## Finding the right biaxial strain in the (0001) plane for a chosen mean nearest-neighbour distance in B2SbN (P3m1)

At which biaxial strain in the (0001) plane does the mean nearest-neighbour distance of B2SbN (P3m1) reach 1.789 Å, within 0.001 Å? Calculations with PBE in VASP can answer this. Runs were possible at a fixed set of settings only. These were -1, 0, +1 and +2 %.

We start at 0 %. The result is 1.795 Å. It is known that stretching a crystal usually moves its atoms apart. With the value too high, the search turns to −1 %. The result there is 1.789 Å. The target is reached, and the search ends after two runs.